**Finding a target effective hole mass among crystals that contain silver**

To find a crystal with an effective hole mass of 0.413 mₑ, within 0.040 mₑ, candidates from a set of 8 crystals that contain silver are calculated one by one. The calculations use r2SCAN in VASP 6.6.1.

Earlier calculations give the band gap for every candidate, as shown in the following table.

\begin{tabular}{lrr}
\hline
candidate & structure & band gap (eV) \\
\hline
ScAg2AsS4 & P2/m & 0.4 \\
MgCuAgSiS4 & I-4 & 1.9 \\
ZnCuAgSiS4 & I-4 & 1.6 \\
AgI & zinc blende & 1.8 \\
CrAg2O4 & Cmcm & 1.1 \\
Cs2InAgCl2F4 & I4/mmm & 2.6 \\
SrAg2Te2 & P-3m1 & 1.4 \\
CuAg5As2S8 & C2 & 0.6 \\
\hline
\end{tabular}

The choice of candidates is guided by earlier results for crystals that contain silver. In these, a larger band gap has mostly come with a larger effective hole mass. First, CrAg2O4 is calculated. Its effective hole mass is 1.176 mₑ. To bring the result down, the search picks a crystal with a smaller band gap: ScAg2AsS4 (0.4 eV). It gives 0.210 mₑ. By a linear estimate from the last two results, the target corresponds to a band gap near 0.5 eV. The closest remaining candidate is CuAg5As2S8 (0.6 eV), which yields 0.419 mₑ. This crystal fits the search, and no further candidates are needed.